The aim is to find the pressure at which YOs2ReSi2 (Cmmm) has a density of 12.220 g/cm³, to within 0.020 g/cm³. Calculations were performed with PBE using GPAW. Calculations are available only at the following settings: 0, 1.5, 3, 4.5 and 6 GPa.

The search begins at 6 GPa, where the result is 12.248 g/cm³. As pressure raises the density, and the value obtained so far was too high, the search continued with 4.5 GPa. The result was 12.170 g/cm³. The closest result, 12.248 g/cm³, was obtained with 6 GPa, but it is not within the tolerance. Neither is the result of the neighbouring setting. The two settings, 4.5 GPa and 6 GPa, give values on either side of 12.220 g/cm³, and a linear estimate places the target at approximately 5.5 GPa.